This search looks for a band gap of 1.95 eV, within 0.08 eV, among 13 films that contain indium. Each candidate is calculated in turn with r2SCAN in the unnamed plane-wave code. For each candidate, the mean nearest-neighbour distance is known from previous calculations. These values are shown below.

| candidate | crystal structure | film | mean nearest-neighbour distance (Å) |
|---|---|---|---|
| ScInCu2O4(11-20) | P-3m1 | 6.5 Å | 1.87 |
| ThInNi(10-10) | P-62m | 18.8 Å | 2.80 |
| In2MoO6(001) | P4_2/mnm | 9.6 Å | 1.96 |
| Ti2In5(100) | P4/mbm | 14.9 Å | 2.92 |
| In3SbTe2(100) | Immm | 6.5 Å | 2.97 |
| InSb(110) | zinc blende | 9.1 Å | 2.82 |
| InP(110) | zinc blende | 10.4 Å | 2.54 |
| ScInN2(11-20) | R-3m | 14.8 Å | 2.20 |
| In2Bi2SeS3(100) | – | 12 Å, Se at the surface | 2.63 |
| AlGaInP3(010) | Imm2 | 5.9 Å | 2.39 |
| ScInCdO4(11-20) | R3m | 5.2 Å | 2.04 |
| AlGaIn2P4(010) | Cm | 4.0 Å | 2.34 |
| GaIn4P5(11-20) | R3m | 6.1 Å | 2.47 |

Earlier results for films that contain indium show that a larger mean nearest-neighbour distance mostly goes with a smaller band gap. This trend guides the choice of candidates.

1. We compute ScInCdO4(11-20) first and obtain 1.80 eV.
2. The result is too low. We therefore pick a crystal with a smaller mean nearest-neighbour distance: In2MoO6(001), at 1.96 Å. It gives 1.91 eV.

The search is complete after two runs, as this crystal meets the target within the tolerance.